The question is at which biaxial strain in the (001) plane the volume per atom of Ti4Ni3PtSi4 (Pm) reaches 12.98 Å³, within 0.04 Å³. We answer it with r2SCAN calculations in the unnamed code. Any run has to use one of -2.4, -1.2, 0, +1.2 and +2.4 %. Settings in between are not available.

The first calculation is at 0 %, and it gives 13.42 Å³.
The value so far is too high. Since stretching a crystal usually gives it more volume, the next setting to try is -2.4 %, and it gives 13.00 Å³.
This is close enough to 12.98 Å³, within the tolerance. The search ends after two runs.